The target is a maximum zone-centre vibration frequency of 675 cm⁻¹ for ScAl3O6 (R3), within 5 cm⁻¹. We calculate with PBEsol in GPAW to locate the share of Al replaced by In that gives it. Runs are available at 0, 33.3, 66.7 and 100 % and at no other setting.

We start at 100 % and obtain 606 cm⁻¹. The opening run at the edge of the range returns a value below the target. That leaves settings on one side only, and 33.3 % comes next, with a result of 676 cm⁻¹. That meets the target of 675 cm⁻¹ within the tolerance, and the search stops after two runs. Between the runs, the value would reach exactly 675 cm⁻¹ at about 34.3 %.